# Determination of the thickness of a film with (10-10) faces at which AlN (wurtzite) attains a specified band gap

This entry documents a search for the thickness of a film with (10-10) faces at which AlN (wurtzite) attains a band gap of 4.656 eV (tolerance 0.010 eV), using PBE0@PBE in GPAW 26.7.0. All calculations start from structures previously relaxed with PBE. The search is restricted to the computed settings, namely 5.4, 8.1, 10.8 and 13.5 Å.

The run at 5.4 Å, the first of the series, gives 4.451 eV. A value that is too low at the outermost setting leaves only one direction open. This was the outcome of the first run, and the search continued with 8.1 Å, which gave 4.462 eV. The change was in the correct direction but too small, so the search continues to 13.5 Å, which gives 4.652 eV. The result is close enough to 4.656 eV, so no further runs are needed. The search took three runs.